The question here is which strain along [0001] under uniaxial stress sets the minimum direct gap of YAlO3 (R32) to 4.05 eV, within 0.02 eV, and we answer it with PBE calculations in GPAW. The calculations start from crystal structures relaxed with PBEsol. Only the settings -3, -2, -1 and 0 % are open to calculation.

The first run, at −2 %, gives 4.18 eV. This lies above the target, and a single run does not show which way to go, so we make a second run at −3 %, which gives 4.06 eV. This is close enough to the target of 4.05 eV, which ends the search after two runs.